The question is at which strain along [0001] under uniaxial stress the mean nearest-neighbour distance of Si6SnC7 (R3m) reaches 1.8958 Å, within 0.0010 Å. Calculations with PBEsol in VASP provide the answer. Only the settings -2.25, -1.5, -0.75 and 0 % can be examined, as the runs are restricted to these values.

The value obtained at -1.5 %, the starting point, is 1.8794 Å.
It is known that stretching a crystal usually moves its atoms apart. As the result so far was too low, the search continued with 0 %, yielding 1.8953 Å.
This is close enough to the target of 1.8958 Å, and the search ended after two runs.